This search seeks the strain along [001] under uniaxial stress for which YTlBr4 (Cmmm) has a volume per atom of 37.87 Å³, with a tolerance of 0.01 Å³. Each run is a PBEsol calculation performed in VASP. Calculations are available only at the following settings: 0, +0.75, +1.5 and +2.25 %.

The initial setting is 0 %. This gives 37.59 Å³. The result up to this point is too low. Given that stretching a crystal usually gives it more volume, the setting +0.75 % is examined next. It gives 37.68 Å³. A straight line through the last two results reaches the target at about +2.33 %. The nearest available setting, +2.25 %, gives 37.87 Å³. The target of 37.87 Å³ is thereby met within the tolerance, and the search stops here.

The runs described above are listed below in the order in which they were carried out.

| strain (%) | volume per atom (Å³) |
|---|---|
| 0 | 37.59 |
| 0.75 | 37.68 |
| 2.25 | 37.87 |